Here is the question. At which biaxial strain in the (110) plane does the volume per atom of ScN (rock salt) reach 11.18 Å³, within 0.02 Å³? We answer it with HSE06 calculations in the unnamed plane-wave code. Nothing between the listed points is computed. The available settings are -0.75, 0, +0.75 and +1.5 %.

The first run is at 0 %. It gives 11.30 Å³. Right now we are too high. From physics, stretching a crystal usually gives it more volume. So the next run should use -0.75 %. That run gives 11.17 Å³. This meets the target 11.18 Å³ within the tolerance. No more runs are needed.